A target mean nearest-neighbour distance among crystals that contain nickel

Goal: among 16 crystals that contain nickel, one with a mean nearest-neighbour distance of 2.61 Å, within 0.03 Å. The mean nearest-neighbour distance is calculated per candidate with PBE in VASP. Below, the candidates are listed with their known mean atomic mass.

| candidate | structure | mean atomic mass (u) |
|---|---|---|
| NiAs2Se6 | P-31m | 75.8 |
| Mn4CoNi5 | P4/mmm | 57.2 |
| NiCu6 | C2/m | 62.9 |
| NiAgO2 | P6_3/mmc | 49.6 |
| CoNi3B2 | Fmm2 | 42.8 |
| Ti3NiPd4Si8 | Pm | 53.3 |
| Cd3NiS4 | Amm2 | 65.5 |
| Al3Ga2Ni5 | P4/mmm | 51.4 |
| ZnInNiSb | P3m1 | 90.2 |
| Y2Ni3AsCl | R3m | 66.3 |
| NiPtSi | P3m1 | 94.0 |
| TiNiF6 | Fm-3m | 27.6 |
| Ni3PtSi2 | P-3m1 | 71.2 |
| Ni2CuPb | P3m1 | 97.0 |
| Ni3Pt | C2/c | 92.8 |
| CsNiP3O9 | R3 | 30.6 |

The search is guided by earlier results for crystals that contain nickel: where the mean atomic mass is higher, the mean nearest-neighbour distance is mostly larger too.

1. The first candidate is CoNi3B2. Its mean nearest-neighbour distance comes out as 2.12 Å.
2. We need a higher value and therefore a higher mean atomic mass. The next candidate, NiAs2Se6 (75.8 u), yields 2.51 Å.
3. Drawing a straight line through the last two results gives a mean atomic mass of about 84.3 u for the target. Next, then, is ZnInNiSb (90.2 u), with 2.60 Å.

This crystal is the one that was looked for, and the search ends.